Effect of share of Zr replaced by Ta on the lattice parameter a of Zr5Te4 (I4/m)

Calculations with r2SCAN in the unnamed code locate the share of Zr replaced by Ta that brings the lattice parameter a of Zr5Te4 (I4/m) to 10.799 Å, within 0.004 Å. The computed data cover only the settings 0, 4, 6.67 and 10 %.

At 4 % the result is 10.825 Å. The value is too high, and one run does not show which way to go, so 10 % is tried next: 10.774 Å.

A straight line through the last two runs reaches the target at about 7.1 %, and the nearest available setting, 6.67 %, gives 10.801 Å. As this lies within the tolerance, no further runs are needed. The search took three runs.